At which share of N replaced by C does the lattice parameter a of Al3InN4 (Pm-3m) reach 4.2388 Å, within 0.0008 Å? Calculations with LDA in VASP answer this question. For this search, the permitted settings are 0, 3.12, 6.25 and 12.5 % and no others.

A first run at 0 % results in 4.2238 Å. A value that is too low, from a first run at an extreme setting, leaves settings on one side only. Next in line was 3.12 %, which gave 4.2255 Å. The last step went the right way but not far enough, so the next run is at 6.25 %, further on. It gives 4.2277 Å. At 12.5 %, beyond the last setting in the same direction, the result is 4.2392 Å. That is close enough to 4.2388 Å, so the search stops after four runs. By interpolation, the value of exactly 4.2388 Å corresponds to about 12.28 %.